The aim of this part of the work was to locate the biaxial strain in the (0001) plane for which the mean nearest-neighbour distance of PdTe2 (CdI2 type) equals 2.7149 Å within a tolerance of 0.0010 Å. The calculations were carried out with PBEsol in VASP 6.6.1. Since runs are possible only at 0, +1, +2 and +3 %, the answer is restricted to these values.

The search started from 0 %, which gives a value of 2.6971 Å.

It is known that stretching a crystal usually moves its atoms apart. As the current result was too low, this pointed to +2 % as the next setting, and the run there gave 2.7153 Å.

This value lies within the tolerance, so the search was complete after two runs.

An interpolation between the calculated points places the exact value of 2.7149 Å at approximately +1.96 %.